# Searching crystals of two elements for one with a wanted density

I looked for a crystal with a density of 4.462 g/cm³, within 0.300 g/cm³, among 10 crystals of two elements, working through them one at a time with PBE in VASP. For every candidate the mean atomic mass was already available, as the table below shows.

| candidate | mean atomic mass (u) |
|---|---|
| Ga2P3 (P-3m1) | 46 |
| TaRu2 (I4/mmm) | 128 |
| Ca5O (P6/mmm) | 36 |
| Nb2Br (Fddd) | 89 |
| TiTa2 (P6/mmm) | 137 |
| BI (P6/mmm) | 69 |
| BC7 (P3m1) | 12 |
| BaB (P6_3/mmc) | 74 |
| Co2Si (P4/mmm) | 49 |
| Cu4Si3 (P-43m) | 48 |

Earlier results for crystals of two elements show that those with a higher mean atomic mass mostly have a higher density, and I used this to guide the choice.

I started with Nb2Br, whose density came out at 7.421 g/cm³. To bring the value down, the next candidate needed a lower mean atomic mass, so I took Co2Si (49 u), which gave 6.928 g/cm³. Since the result was above the target, I moved to Ca5O, with a lower mean atomic mass of 36 u, and got 1.439 g/cm³. On a straight line through the previous two points the target falls at a mean atomic mass of about 43 u. Taking the nearest candidate left, Ga2P3 (46 u), gave 4.178 g/cm³. This is therefore the crystal the search was meant to find, reached after four runs.